### Formation energy of crystals that contain titanium: screening for a target value

Target: formation energy of -1.8501 eV/atom, within 0.0400 eV/atom, among 11 crystals that contain titanium. Method r2SCAN+D3(BJ), program VASP 6.6.1, one candidate per run. The candidates are listed with their known mean atomic masses:

```
candidate,structure,mean atomic mass (u)
Hf2TiSe6,P-3m1,97.63
TiTaSnS6,R3,59.99
Ti4SeS7,P3m1,41.24
TiTe2,CdI2 type,101.02
MgTiO3,P4mm,24.03
TiSnSe2S2,Cm,64.77
Ti4Te5S3,Cm,77.14
Ti2TeSe2S,Pm,68.89
Ti4BrN4Cl3,Fmm2,36.15
ZrHf2TiS8,P2/m,62.71
TiTaTe2S2,P-6m2,91.36
```

Earlier results for crystals that contain titanium show that those with a higher mean atomic mass mostly have a higher formation energy. This trend, which holds for crystals that contain titanium, was used to guide the choice.

TiTaSnS6 is calculated first: -1.0858 eV/atom. Since the result is too high, Ti4BrN4Cl3 follows, its mean atomic mass being lower at 36.15 u. It gives -1.8351 eV/atom. This result meets the target of -1.8501 eV/atom, so the crystal sought has been found, after two runs.